Selecting among crystals that contain zinc by Young's modulus

This memo describes a search among 8 crystals that contain zinc for a crystal whose Young's modulus is 66.4 GPa, within 1.0 GPa. Each candidate is calculated in turn with Stillinger-Weber in LAMMPS. The table below lists the mean nearest-neighbour distance of every candidate, taken from earlier calculations.

```
candidate       structure  mean nearest-neighbour distance (Å)
Zn6Te4SeS              C2                               2.4963
Zn2CdTe2Se             Cm                               2.5602
Zn2CdHgSe4            R3m                               2.5045
Zn3Cd3Te2Se2S2         Pc                               2.4845
Zn4CdTeS4             R3m                               2.3981
ZnCd3Te4            P-43m                               2.7201
Zn4HgSeS4             R3m                               2.3753
Zn2Hg4Te3Se3           Pm                               2.6008
```

For crystals that contain zinc, earlier results indicate that the Young's modulus is mostly lower where the mean nearest-neighbour distance is larger. The choice of candidates follows this trend. Starting with Zn3Cd3Te2Se2S2, the calculated Young's modulus is 79.9 GPa. Since the value is too high, the next choice is Zn2CdTe2Se, with a larger mean nearest-neighbour distance of 2.5602 Å. The result is 66.1 GPa. The result lies within the tolerance, which makes this the crystal the search set out to find.